Among 12 crystals of space group Pm-3m that contain nitrogen, one with a density of 7.65 g/cm³ within 0.10 g/cm³ is sought. Candidates are calculated one after another using MACE-MPA-0 in MACE. The table below lists the candidates together with their known mean atomic mass.

```
candidate  mean atomic mass (u)
ZnNi3N                       51
Fe3PdN                       58
Ti3InN4                      39
La3AlN                       92
PdCu3N                       62
ZnFe3N                       49
Fe3NiN                       48
ScSn3N4                      57
Zr3TiN4                      47
Sc3InN4                      38
MnFe3N                       47
TcN                          56
```

Earlier calculations on crystals of space group Pm-3m that contain nitrogen indicate that mean atomic mass and density mostly rise together: a higher mean atomic mass usually accompanies a higher density. The candidates are chosen accordingly. The initial calculation, for TcN, yields 8.39 g/cm³. The value lies above the target. The search therefore moves to Zr3TiN4, with a lower mean atomic mass of 47 u, and obtains 6.69 g/cm³. Following a straight line through the two most recent results leads to a mean atomic mass near 52 u. The next candidate is therefore ZnNi3N, at 51 u, giving 7.93 g/cm³. A linear estimate from the last two results puts the target near a mean atomic mass of 50 u. The nearest remaining candidate is ZnFe3N, at 49 u, which yields 7.65 g/cm³. The result matches the target of 7.65 g/cm³ within the tolerance, so this is the crystal that was looked for.